Finding a crystal with a given energy above the bulk among sheets that contain chlorine

Which of 16 sheets that contain chlorine has an energy above the bulk of 0.40 J/m², to within 0.01 J/m²? Calculations with PET-OMAD-S+D3(BJ) in UPET 0.3.1, one candidate at a time, answer this.

The layer spacing of each candidate is already known from earlier calculations and is listed below.

```
candidate       form  layer spacing (Å)
MgCd2Cl6    3 layers               5.68
YScCl6      2 layers               5.76
AlCl3       3 layers               5.69
MgCl2       3 layers               5.70
LiGaCl4     2 layers               5.63
MgZnCl4     2 layers               5.70
CdCl2       2 layers               5.69
Zn2NCl      3 layers               6.34
ZnCl2       3 layers               5.23
AlClO       3 layers               7.61
ZrNCl       2 layers               8.92
YCl3        2 layers               5.80
ZrTiN2Cl2   2 layers               8.86
HfTi3N4Cl4  2 layers               7.53
Mg3ICl5     2 layers               6.09
MgCdCl4     2 layers               5.69
```

Among sheets that contain chlorine, a larger layer spacing has mostly gone with a higher energy above the bulk in earlier results. We use this to choose the next candidate. The first candidate is MgCd2Cl6, and its energy above the bulk comes out as 0.29 J/m². The value falls short of the target, which points to a larger layer spacing. The next candidate is HfTi3N4Cl4, with 7.53 Å, giving 0.40 J/m². The result meets the target of 0.40 J/m², so this is the crystal we wanted.